## Among crystals of space group R3m that contain oxygen, a crystal with the wanted band gap

This search covers 14 crystals of space group R3m that contain oxygen and looks for a band gap of 4.087 eV within 0.100 eV, using LDA as implemented in FLEUR for one candidate after another. Keep in mind that the geometries were taken from a PBEsol relaxation done beforehand. Each candidate's mean atomic mass is known in advance and given below.

```
candidate	mean atomic mass (u)
InCuO3	45.3
Al2O3	20.4
BaSrTi2O6	41.7
ZrGe2SnO6	45.1
Sc2O3	27.6
CoPdSeO	65.1
ZnAlInO4	38.7
InAgO3	54.1
Zn3AlInO6	39.4
KNbO3	36.0
HfTiCO	63.6
LiCoSeO	40.2
AlInCdO4	45.5
Zn3GaInO6	43.3
```

Earlier results for crystals of space group R3m that contain oxygen show that those with a higher mean atomic mass mostly have a smaller band gap. We use this to guide the choice among the candidates. We begin with KNbO3 and obtain 2.109 eV. To bring the value up we choose a lower mean atomic mass: Al2O3 has 20.4 u and gives 4.141 eV. That is within the tolerance, so this is the crystal we were looking for.